# Search over biaxial strain in the (110) plane for a chosen in-plane stress of LaRhGe3 (I4mm)

The aim was to find the biaxial strain in the (110) plane at which the in-plane stress of LaRhGe3 (I4mm) reached 3.95 GPa, within 0.40 GPa. Calculations with r2SCAN in the unnamed code were used. Runs were possible only at -2.4, -1.2, +1.2 and +2.4 %.

Run 1 was made at +1.2 % and gave 2.13 GPa.

The last value came out too low. As more stretching needs more tensile stress, the appropriate side was clear, and +2.4 % produced 4.13 GPa.

This was within the tolerance, and the search for 3.95 GPa ended after two runs.

An interpolation between the runs placed an exact value of 3.95 GPa at about +2.29 %.